## Finding the thickness of a film with (100) faces that gives ZnCd2Se2S (I-4m2) the wanted band gap

We want the thickness of a film with (100) faces at which ZnCd2Se2S (I-4m2) has a band gap of 1.99 eV, to within 0.02 eV. To find it we run r2SCAN in the unnamed code at several settings. The setup allows runs at 4.2, 6.3, 8.4 and 10.5 Å and at nothing in between.

Starting point: 10.5 Å, which gives 1.83 eV. The first run sat at one end of the available range and came out too low, so only settings on one side remain. The next run uses 8.4 Å and gives 1.94 eV. The last step went the right way but not far enough, so we go further, to 6.3 Å. It gives 1.99 eV. That meets the target of 1.99 eV within the tolerance, so no further runs are needed.